Which of 11 films that contain cadmium has an ionisation energy of 5.142 eV, within 0.050 eV? We calculate the ionisation energy with PBEsol in GPAW 26.7.0, one candidate at a time. For each candidate we already have the band gap from previous calculations:

```
candidate         crystal structure                    film  band gap (eV)
ZnCdTeSe(11-20)                P3m1                   6.4 Å            1.8
CdSe(11-20)                wurtzite                   4.3 Å            2.1
MgCdSe2(110)                  I-42d                  17.0 Å            1.8
Cd4BiPCl2(11-20)                  –  9 Å, Bi at the surface            0.7
HgCdTe2(11-20)                  R3m                   9.2 Å            1.0
CdTe(110)               zinc blende                   9.3 Å            1.4
CdS(110)                zinc blende                  18.5 Å            1.3
CdPbSeS(11-20)                  R3m                   4.2 Å            1.6
CdAs(010)                      Pbca                   7.8 Å            0.7
Cd2SeS(11-20)                   R3m                   8.4 Å            1.5
Zn2CdTe3(100)                 I-4m2                  11.0 Å            1.5
```

Among films that contain cadmium, earlier results suggest that the ionisation energy is mostly higher when the band gap is larger. The search makes use of this trend. A first calculation for ZnCdTeSe(11-20) gives 5.582 eV. That is too high. Moving to a smaller band gap, we take CdTe(110), whose band gap is 1.4 eV. Its result is 5.273 eV. The linear estimate from the last two results is a band gap of about 1.2 eV. The closest remaining candidate is CdS(110), with 1.3 eV, and it yields 5.970 eV. The result for CdS(110) went the wrong way, despite the rule of thumb. The band gap alone does not settle the question, so we keep searching. Since the result is above the target, we look for a smaller band gap. CdAs(010), at 0.7 eV, gives 4.606 eV. Drawing a straight line through the previous two points, the target should be near a band gap of 0.9 eV. The nearest remaining candidate is HgCdTe2(11-20), at 1.0 eV, which gives 5.097 eV. With a result this close to 5.142 eV, this crystal is the answer, found after five runs.